## Minimum direct gap of Cd3HgTe4 (P-43m) as a function of pressure

For Cd3HgTe4 (P-43m), we look for the pressure that gives a minimum direct gap of 0.367 eV within 0.020 eV. The minimum direct gap is calculated with PBEsol, using CP2K. Runs can be done at 0, 2, 4 and 8 GPa, and at no other setting.

Starting at 0 GPa, the calculation gives 0.157 eV.

The result of the first run, made at the edge of the range of settings, was below the target. This leaves settings on one side only. Of these, 2 GPa is run next, with the result 0.271 eV.

A straight line through the last two runs reaches the target at about 3.7 GPa. The nearest available setting is 4 GPa, and it gives 0.368 eV.

No further runs are needed, because this value is within the tolerance. In total, the search took three runs.